Using Quantum ESPRESSO with PBEsol, we determined which biaxial strain in the (111) plane brings the mean nearest-neighbour distance of AlNi (CsCl type) to 2.4395 Å, allowing a deviation of 0.0030 Å. Runs are available at 0, +1.5, +3 and +4.5 % and at no other settings.

Starting at 0 %, we obtain 2.4793 Å.

Since the first run was made at an extreme setting and the value obtained was too high, the remaining settings all lie on one side. Of these, +1.5 % is the next, and it gives 2.4613 Å.

A linear estimate based on the last two points places the target near +3.3 %. We therefore ran at +3 %, the closest setting available, and obtained 2.4470 Å.

The last step went in the right direction but not far enough, so the next run was made further on, at +4.5 %. It gives 2.4341 Å.

Neither +3 % nor +4.5 %, which are neighbours among the available settings, gives a result within the tolerance, although the target of 2.4395 Å lies between the two. The closer is +4.5 %, at 2.4341 Å. A straight-line estimate between the two results places the target at approximately +3.9 %.